### Finding the pressure that gives TaGeSnC (Pmm2) a chosen change in volume per atom

The task was to set the pressure so that TaGeSnC (Pmm2) had a change in volume per atom of -5.166 %, within 0.500 %. Calculations with PBE in VASP 6.6.1 answered it. The available settings were 5, 10, 15 and 20 GPa. No others could be used.

The search began at 15 GPa, which gave -12.798 %. That was too low. One run did not show which way to go, so we tried 20 GPa. It gave -15.661 %.

We drew a straight line through the last two results. It hit the target near 1.7 GPa. We ran the closest setting, 5 GPa, and got -4.947 %. This lay within the tolerance of the target, so we stopped.

All runs described above are collected here, in the order in which they were done.

```
pressure (GPa)  change in volume (%)
15                           -12.798
20                           -15.661
5                             -4.947
```